**Searching crystals that contain nitrogen for a given effective electron mass**

We search 13 crystals that contain nitrogen for an effective electron mass of 0.429 mₑ, allowing 0.009 mₑ. The candidates are calculated one after another with PBE+D3, using CP2K 2026.2. Before these calculations, the structures had been relaxed with PBEsol.

For each candidate the band gap is already known from earlier calculations:

```
candidate           band gap (eV)
Al5GaN6 (P31m)                3.8
Ge2SiN4 (Cc)                  2.5
MgZnSi2N4 (P2_1)              3.8
Al2GaInN4 (P4/mmm)            1.1
Cd4Si2GeSnN8 (P1)             1.1
Si3Ge3N8 (P-6)                3.4
AlGaB2N4 (Cm)                 4.0
Mg2SiGeN4 (Pc)                3.5
Al6GaBN8 (F-43m)              3.2
SiGe5N8 (F-43m)               2.0
Zn2SiGeN4 (Pc)                2.8
Zn4Si2GeSnN8 (P1)             2.1
Al3GaIn2N6 (Cm)               1.7
```

Earlier results for crystals that contain nitrogen show that those with a larger band gap mostly have a larger effective electron mass. This guides the choice.

For the first candidate, Cd4Si2GeSnN8, the calculation gives 0.187 mₑ. The result is below the target. We therefore turn to a crystal with a larger band gap, namely Zn2SiGeN4 (2.8 eV), and obtain 0.265 mₑ. The value falls short of the target, which points to a crystal with a larger band gap. AlGaB2N4 has 4.0 eV, and its calculation gives 0.699 mₑ. From a straight line through the two latest results, we expect the target near a band gap of 3.3 eV. The nearest remaining candidate is Al6GaBN8, with 3.2 eV, which gives 0.424 mₑ. No further crystals need to be checked, since this one is within the tolerance of the target.